For ZrSiS (P4/nmm), the biaxial strain in the (001) plane giving a maximum zone-centre phonon frequency without LO shift of 345.0 cm⁻¹, within 1.0 cm⁻¹, was sought. The runs used PBEsol in GPAW 26.7.0. Runs were available for -2.4, -1.2, 0, +1.2 and +2.4 %, and only for these.

The search began at −1.2 %, which gave 387.6 cm⁻¹. Too high so far. The direction could not be told from one run, so a run at −2.4 % was added, which gave 411.1 cm⁻¹. A straight line through the last two runs reached the target at about +1.0 %. The nearest available setting was +1.2 %, which gave 348.0 cm⁻¹. Since the last step had not gone far enough, the search continued to +2.4 %. The result was 345.2 cm⁻¹. This lay close enough to 345.0 cm⁻¹, and the search was ended after four runs.